Find the pressure for which the mean nearest-neighbour distance of Al2CdS4 (I-4) is 2.286 Å, to within 0.002 Å. The mean nearest-neighbour distance comes from PBEsol calculations in SIESTA 5.4.2. The available settings are 0, 2, 4 and 6 GPa. There are no runs at any other setting.

At 0 GPa, the result is 2.314 Å. Current value: too high. The physics says that pressure usually brings the atoms closer together, so the next setting is 2 GPa, and it yields 2.300 Å. A linear estimate from the last two runs gives about 4.0 GPa. The closest available setting is 4 GPa, and it gives 2.286 Å. This lies within the tolerance of the target, and the search is done.